Selecting by effective electron mass from a set of crystals of three elements

Which of 15 crystals of three elements has an effective electron mass of 0.695 mₑ, within 0.030 mₑ? The effective electron mass is calculated with PBEsol in GPAW, one candidate at a time. The atomic positions and cell shapes come from an earlier relaxation with r2SCAN.

We start from known values. The minimum direct gap of each candidate has been calculated before, and the table shows the results.

\begin{tabular}{lr}
\hline
candidate & minimum direct gap (eV) \\
\hline
ZrGeO4 (P4/nbm) & 3.445 \\
ZnCd3S4 (Pm) & 1.129 \\
LiNbS3 (R3c) & 1.010 \\
PbZrO3 (cubic perovskite) & 2.308 \\
AlIn3P4 (Pm) & 1.060 \\
K2PtC2 (P-3m1) & 0.967 \\
SiCO4 (P-6m2) & 6.008 \\
BiBrO (Pnma) & 2.760 \\
Y2Mg3Bi4 (P-43m) & 1.313 \\
BeSeO4 (I-4) & 4.864 \\
NbGaCl6 (R-3) & 1.259 \\
ZnPbSe2 (Pmn2\_1) & 1.501 \\
SiGe3O8 (C2) & 3.805 \\
TiRhAs (half-Heusler) & 1.687 \\
BeCd2Se3 (Cc) & 1.172 \\
\hline
\end{tabular}

Among crystals of three elements, a larger minimum direct gap mostly goes with a larger effective electron mass, according to earlier results. This helps us choose the next candidate. Starting with PbZrO3, we find an effective electron mass of 0.266 mₑ. This is too low, so we turn to a crystal with a larger minimum direct gap: BeSeO4, with 4.864 eV. It gives 0.700 mₑ. This is the crystal we were looking for, so the search ends after two runs.